### Finding the pressure that gives ScAl3N4 (Pm-3m) a chosen volume per atom

The question here is at which pressure the volume per atom of ScAl3N4 (Pm-3m) reaches 9.09 Å³, to within 0.02 Å³. We answer it with PBE calculations in VASP 6.6.1. Keep in mind that the search is limited to the settings 0, 4, 8 and 12 GPa, because runs can only be carried out at these.

At 0 GPa, the starting point, the calculation yields 9.38 Å³. The result so far is too high. Since pressure lowers the volume per atom, the next setting should lie on the side that corrects this, so we ran 4 GPa, which gave 9.23 Å³.

The last two runs define a straight line, and it meets the target at about 7.7 GPa. Since 8 GPa is the nearest setting we can use, we run there and find 9.08 Å³. This result meets the target within the tolerance, so we stopped the search at this point.

All runs mentioned so far appear below, listed in the order they were made.

| pressure (GPa) | volume per atom (Å³) |
|---|---|
| 0 | 9.38 |
| 4 | 9.23 |
| 8 | 9.08 |